Search among crystals that contain hafnium for a target electronic permittivity

This search looked among 10 crystals that contain hafnium for one with an electronic permittivity of 6.9, within 0.1. Candidates were calculated one after another using r2SCAN in the unnamed plane-wave code. The table below lists the band gap of the candidates, taken from earlier calculations.

| candidate | band gap (eV) |
|---|---|
| Ba2HfO4 (I4/mmm) | 3.837 |
| Sr2HfSiO6 (Fm-3m) | 4.914 |
| HfSiO4 (I4_1md) | 3.970 |
| Hf3TiO8 (Immm) | 3.024 |
| HfSnO4 (Pmma) | 3.546 |
| CaHfF6 (Fm-3m) | 8.252 |
| HfTiO4 (P4/mmm) | 1.710 |
| SrHfO3 (R-3c) | 4.723 |
| HfZnF6 (R-3) | 6.891 |
| La2MgHfO6 (R-3) | 4.854 |

Earlier results for crystals that contain hafnium showed that those with a larger band gap mostly had a lower electronic permittivity. This guided the choice of candidates.

The search started from Ba2HfO4, which gave 4.1. This was too low, so a crystal with a smaller band gap came next: HfTiO4, with a band gap of 1.710 eV. It gave 6.9. The search ended here, since this crystal was the one being looked for.